A search of crystals of space group Imm2 for a chosen volume per atom

The aim is to identify, among 10 crystals of space group Imm2, a crystal with a volume per atom of 20.9 Å³ within 0.6 Å³, calculating the volume per atom of one candidate after another with LDA in VASP 6.6.1.

The mean atomic mass of every candidate is already known and is listed below.

```
candidate	mean atomic mass (u)
Ge9Sn	77.2
Al3AsP2	36.3
YScInN3	48.5
Si2Ge3Sn	65.5
YScGaN3	40.9
LaYAl2O6	37.8
CrWMo2O12	38.7
CsRbGa2BrCl5	61.5
SiGe	50.4
ZnHg4Te5	150.6
```

Within crystals of space group Imm2, previous results suggest that a higher mean atomic mass usually comes with a larger volume per atom, so the mean atomic mass serves as a guide.

First to be calculated is Ge9Sn, which comes out at 23.7 Å³. Since the result lies above the target, the next candidate should have a lower mean atomic mass. The crystal Si2Ge3Sn, with 65.5 u, gives 22.9 Å³. A linear estimate through the previous two points places the target at a mean atomic mass near 36.3 u. Of the untried candidates, Al3AsP2 with 36.3 u lies closest and comes out at 20.9 Å³. This result lies within the tolerance, and the crystal is the one sought.